This memo sets out a search among 11 crystals that contain nitrogen for a density of 9.6 g/cm³ within 0.2 g/cm³, calculating one candidate at a time with LDA in VASP 6.6.1. The mean atomic mass of each candidate is already known and is listed below.

| candidate | mean atomic mass (u) |
|---|---|
| ScMn2CrN (P4/mmm) | 44 |
| NbMoCN (Pm) | 54 |
| MgSiN2 (R3m) | 20 |
| Nb4WCN4 (P3m1) | 62 |
| NbRuN2 (R-3m) | 55 |
| Ga5InN6 (P-3m1) | 46 |
| HfNb2CN2 (I4/mmm) | 67 |
| TaVN2 (P-6) | 65 |
| Li5MoAs2N (P4/mmm) | 33 |
| Ge4SN4O (Cm) | 39 |
| AlGa2AsN2 (P3m1) | 45 |

For crystals that contain nitrogen, previous results indicate that the density is mostly higher where the mean atomic mass is higher. The choice of the next candidate follows this trend.

The first candidate is Li5MoAs2N, with a density of 4.2 g/cm³. Next comes Nb4WCN4, chosen for its higher mean atomic mass of 62 u because the last result was too low, and it yields 9.7 g/cm³. That identifies the crystal sought. The search is complete after two runs.